### Which biaxial strain in the (10-10) plane gives the wanted in-plane stress for InPdSn2 (P-3m1)

The in-plane stress of InPdSn2 (P-3m1) should come to 0.836 GPa, within 0.200 GPa. The question is which biaxial strain in the (10-10) plane achieves this. Runs with PBEsol in CP2K 2026.2 are used to find out. Settings are fixed in advance. They are -2.4, -1.2, +1.2 and +2.4 %, and runs are possible at these only.

At +2.4 %, the first calculation gives 1.969 GPa. The value so far is too high. It is known that more stretching needs more tensile stress. The next setting is therefore -1.2 %. It gives -1.024 GPa. A linear estimate from the last two runs points to about +1.0 %. The closest setting that can be used is +1.2 %. The result there is 0.903 GPa. The target is met. The search ends here, after three runs.